The aim was to find the strain along [010] under uniaxial stress at which Co3Ni3Sn4TeS3 (Cm) attained a volume per atom of 15.877 Å³ within 0.007 Å³. Calculations were performed with PET-OMAD-S in UPET 0.3.1. Only the settings -2.4, -1.6, -0.8 and 0 % were available for the calculations.

The search began at 0 %, which gave 16.028 Å³.

The value obtained so far was too high. Since stretching a crystal usually gives it more volume, the search moved to -0.8 %, which gave 15.978 Å³.

A linear estimate from the last two runs placed the target near -2.42 %. The run at -2.4 %, the closest available setting, yielded 15.881 Å³.

The target of 15.877 Å³ was thus met within the tolerance, and no further runs were made.

All runs described above are listed below in the order in which they were carried out.

```
strain (%),volume per atom (Å³)
0,16.028
-0.8,15.978
-2.4,15.881
```